**AlGaInP3 (Imm2): setting the mean nearest-neighbour distance by way of the biaxial strain in the (001) plane**

For AlGaInP3 (Imm2), where does the mean nearest-neighbour distance hit 2.450 Å, to within 0.002 Å, as we vary the biaxial strain in the (001) plane? We find out with PBE in VASP. We're limited here, because the only settings available for a run are -1.5, 0, +1.5 and +3 %.

We start at 0 %, which gives 2.422 Å. The value so far is too low, and since stretching a crystal usually moves its atoms apart, the next setting to try is +1.5 %, which gives 2.435 Å. Drawing a straight line through the last two points puts the target near +3.2 %, so we go to +3 %, the closest available setting, and get 2.449 Å. That is within the tolerance of the target, so the search stops here.

Putting it all in one place, the table shows the runs from above in the same order as they were carried out.

```
strain (%)  mean nearest-neighbour distance (Å)
0                                         2.422
1.5                                       2.435
3                                         2.449
```